# Finding the biaxial strain in the (001) plane that gives SnC (zinc blende) its wanted band gap

Calculations with G0W0@PBE in ABINIT tell us at which biaxial strain in the (001) plane the band gap of SnC (zinc blende) equals 1.145 eV within 0.040 eV. PBEsol provides the relaxed crystal structures that these calculations start from. Only the settings -1.5, 0, +1.5 and +3 % are available for a run, and the search stays within them.

At -1.5 %, the first calculation yields 1.317 eV. The search starts at the end of the available range, but the value there is too high. As a result, every remaining candidate lies on one side, and +1.5 % comes next. It yields 1.050 eV. Drawing a straight line through the last two results, we expect the target at about +0.4 %. The closest setting we can use is 0 %, which yields 1.268 eV. No available setting meets the target of 1.145 eV. The neighbouring settings 0 % and +1.5 % bracket it, yet both miss the tolerance. Of the two, +1.5 % comes closest at 1.050 eV, and a linear interpolation places the target near +0.8 %.